We look among 12 crystals of space group P-3m1 for one with a maximum atomic spin moment of 3.7 μB, within 0.1 μB. Each candidate is calculated separately with LAK in VASP 6.6.1. We did not relax the structures again, since they had already been relaxed with PBEsol.

Before starting, it helps to collect what earlier calculations tell us about the density of states near the Fermi level of each candidate:

```
candidate,DOS within 0.2 eV of the Fermi level (states/eV per atom)
MnFeTe2,0.26
CrFeTe2,1.16
Mn3Zn2Au,0.37
ZrCrN2,0.23
CoCuPd,0.66
Ni2Pt,1.05
VMnSb2,0.47
ScMn2InO6,0.08
VMnAs2,0.58
Fe2Pt,0.85
MnPdTe2,0.45
LuScMn2O6,0.05
```

For crystals of space group P-3m1, earlier results suggest a simple rule: a higher density of states near the Fermi level usually means a smaller maximum atomic spin moment. We let this rule steer the search. Starting with Ni2Pt, we find a maximum atomic spin moment of 0.9 μB. With the value too low, the next choice is LuScMn2O6, which has a lower density of states near the Fermi level of 0.05 states/eV per atom and gives 3.7 μB. The search ends here, since this is the crystal we wanted.